At which pressure does AlNi3 (Cu3Au type) reach a mean nearest-neighbour distance of 2.4721 Å, within 0.0030 Å? PBEsol calculations in Quantum ESPRESSO 7.5 answer this. The available settings are 0, 4, 8, 12 and 16 GPa, and no others.

At 0 GPa: 2.4888 Å. The current value is too high. As pressure usually brings the atoms closer together, 4 GPa is the setting to try next. It gives 2.4723 Å. 4 GPa meets the target with 2.4723 Å. Total: two runs.